The task is to find, among 13 crystals that contain arsenic, a crystal with a band gap of 1.516 eV, within 0.060 eV. Candidates are calculated one at a time with PBEsol in GPAW. Prior to these calculations, the structures were relaxed with PBE.

Each candidate is listed below with its mean atomic mass, which is already known.

| candidate | mean atomic mass (u) |
|---|---|
| In2AsPO8 (C2) | 38.63 |
| Cd4Cu4AsP3 (P-43m) | 72.64 |
| Ga4Sb2AsP (P1) | 78.54 |
| Cd2As2O7 (C2/m) | 44.24 |
| Al4GaIn3As2P6 (Cm) | 53.61 |
| Tl3AsS3 (R3m) | 112.03 |
| In2AsP (R3m) | 83.88 |
| Ga2SbAs (R3m) | 84.03 |
| AlGa2As2N (P3m1) | 55.05 |
| Ga2AsP (R3m) | 61.34 |
| Al3In3Bi3As2P (Cm) | 102.76 |
| Al6Sb3As2P (Cm) | 59.00 |
| Al2In2As3P (Fmm2) | 67.42 |

Earlier results for crystals that contain arsenic show that a higher mean atomic mass mostly comes with a smaller band gap. This trend guides the choice of candidates.

1. First, In2AsPO8 is calculated. Its band gap is 2.147 eV.
2. Too high. Moving to a higher mean atomic mass, the next candidate is AlGa2As2N (55.05 u), with a result of 0.000 eV.
3. A straight line through the last two results puts the target at a mean atomic mass of about 43.46 u. Of the remaining candidates, Cd2As2O7 comes nearest (44.24 u) and gives 1.491 eV.

The result agrees with the target of 1.516 eV within the tolerance. The search ends with this crystal.